For AlAgSiTe4 (I-4), a lattice parameter a of 6.009 Å is targeted, with a tolerance of 0.020 Å. The share of Te replaced by Se is varied, and each setting is calculated with PBEsol in VASP 6.6.1. Only the settings 0, 25, 75 and 100 % are accessible in the calculations.

The search begins at 100 %, which gives 5.678 Å. The first run was made at an extreme setting. Its result was too low. This left only the settings on one side as candidates. The next choice was 25 %, which gave 5.952 Å. Following a straight line through the two latest results, the target should lie near 9 %. The run is made at 0 % and yields 6.019 Å. With 6.019 Å at 0 %, the target is reached. This took three runs.

The table that follows records each run in the sequence in which it was performed.

```
share replaced (%)	a (Å)
100	5.678
25	5.952
0	6.019
```